Among 11 crystals of space group R3m, a crystal with a band gap of 1.325 eV, within 0.080 eV, is sought. Calculations with PBE+D3(BJ) in VASP are carried out for one candidate after another. The structures used here were obtained beforehand by relaxation with PBEsol. The candidates are listed below together with their known mean atomic mass.

<table>
<tr><th>candidate</th><th>mean atomic mass (u)</th></tr>
<tr><td>GaInCdO4</td><td>52</td></tr>
<tr><td>Cd5TeS4</td><td>82</td></tr>
<tr><td>Mg2Zn3Te5</td><td>88</td></tr>
<tr><td>MgZn2CdO4</td><td>41</td></tr>
<tr><td>GaBSbAs</td><td>69</td></tr>
<tr><td>Zn3Hg2SeS4</td><td>80</td></tr>
<tr><td>Zn3BeSeS3</td><td>48</td></tr>
<tr><td>GaAlN2</td><td>31</td></tr>
<tr><td>Mg2Zn3O5</td><td>32</td></tr>
<tr><td>SiSn9</td><td>110</td></tr>
<tr><td>Al2AsP</td><td>40</td></tr>
</table>

In the earlier results for crystals of space group R3m, the band gap was mostly smaller for crystals whose mean atomic mass is higher. This trend guided the order in which candidates were examined.

The first candidate is GaAlN2, and its band gap comes out as 2.692 eV. The last value lies above the target. Moving to a higher mean atomic mass, GaBSbAs (69 u) is calculated, and 0.621 eV is obtained. A straight line through the last two results puts the target at a mean atomic mass of about 56 u. Of the remaining candidates, GaInCdO4 comes closest with 52 u, and it gives 0.743 eV. The last value lies below the target. Moving to a lower mean atomic mass, Mg2Zn3O5 (32 u) is calculated, and 1.305 eV is obtained. The target 1.325 eV is thereby met, so this crystal was taken as the one looked for.